For Ti2InN (P6_3/mmc), we want the pressure at which its change in volume per atom equals −5.5 % within 0.3 %. Runs with SevenNet-l3i5 in SevenNet settle this. Calculations were possible only at 3, 6, 9 and 12 GPa.

Starting with 12 GPa, we get −7.2 %.

With the first run at an extreme setting and its value too low, every remaining setting lies on one side of it. Of these, we take 9 GPa next, and it gives −5.7 %. That is close enough to the target of −5.5 %, and the search stops after two runs.